## Search for a given electron affinity among films that contain phosphorus

To find which of 9 films that contain phosphorus came to an electron affinity of 4.53 eV, within 0.03 eV, candidates were calculated singly in Quantum ESPRESSO with PBEsol.

Below, each candidate is listed with its band gap, taken from earlier calculations.

| candidate | crystal structure | film | band gap (eV) |
|---|---|---|---|
| Ga4AsPN2(11-20) | – | 7 Å, P at the surface | 0.6 |
| InBP2(11-20) | R3m | 9.1 Å | 0.2 |
| GaIn2As2P(010) | Imm2 | 8.3 Å | 0.8 |
| Al2InP3(11-20) | P3m1 | 7.9 Å | 1.3 |
| AlIn2Sb2P(010) | Cm | 6.6 Å | 0.3 |
| Al4AsP3(11-20) | R3m | 3.9 Å | 2.1 |
| GaP(110) | zinc blende | 3.9 Å | 1.8 |
| AlGaIn2P4(010) | Cm | 10.0 Å | 1.4 |
| Ga3AsP2(100) | Imm2 | 5.8 Å | 0.3 |

For films that contain phosphorus, earlier results indicated that the electron affinity was mostly smaller where the band gap was larger. This rule guided the search.

The search began with GaIn2As2P(010), which gave 4.10 eV. The value lay below the target, so InBP2(11-20), with a smaller band gap (0.2 eV), followed. It gave 4.54 eV. This crystal matched the target of 4.53 eV, and the search was ended after two runs.